Question: at which pressure does the lattice parameter a of ReB2 (P6_3/mmc) reach 2.881 Å, within 0.002 Å? Calculations with r2SCAN in the unnamed code answer it. We can run at 0, 4, 8, 12 and 16 GPa only.

The search starts at 0 GPa, which gives 2.904 Å. The value so far is too high. Since pressure usually shortens the lattice parameters, the next run uses 4 GPa, which gives 2.891 Å.

The linear estimate from the last two runs is about 7.1 GPa, so the next run is at 8 GPa, the nearest setting: 2.880 Å. The target, 2.881 Å, is reached within tolerance, so the search ends here after three runs.